# Target elastic constant C12 in crystals of three elements

Goal: find, among 15 crystals of three elements, a crystal whose elastic constant C12 is within 6 GPa of 31 GPa. The elastic constant C12 of each candidate is calculated separately with SevenNet-l3i5 in SevenNet.

The table below lists the volume per atom of every candidate, taken from earlier calculations.

| candidate | structure | volume per atom (Å³) |
|---|---|---|
| KPbBr3 | cubic perovskite | 42.513 |
| ZnCuO2 | P-4m2 | 12.107 |
| ScInN2 | P4/mmm | 12.302 |
| ZnHgS2 | P3m1 | 23.517 |
| Mg3SO2 | P-3m1 | 12.463 |
| Cs2AuF4 | I4/mmm | 22.354 |
| VCo3Si4 | R3 | 11.664 |
| ZrCrN2 | P-6 | 10.960 |
| Ni2AgSn | Heusler | 14.885 |
| Fe2Co2Ni | R3m | 11.201 |
| InSbF6 | R-3 | 17.262 |
| Cu6PdSn | P4/mmm | 13.572 |
| MgHgS2 | P-4m2 | 25.046 |
| Ti2Se2O | P-6m2 | 17.660 |
| Ti3AlO6 | R3 | 10.125 |

Earlier results for crystals of three elements show that those with a larger volume per atom mostly have a lower elastic constant C12. This guides the choice of candidates.

1. The first candidate is Ti2Se2O, with an elastic constant C12 of 99 GPa.
2. The result exceeds the target. Moving to a larger volume per atom, we take MgHgS2 (25.046 Å³), which gives 30 GPa.

The search therefore ends: this is the crystal sought.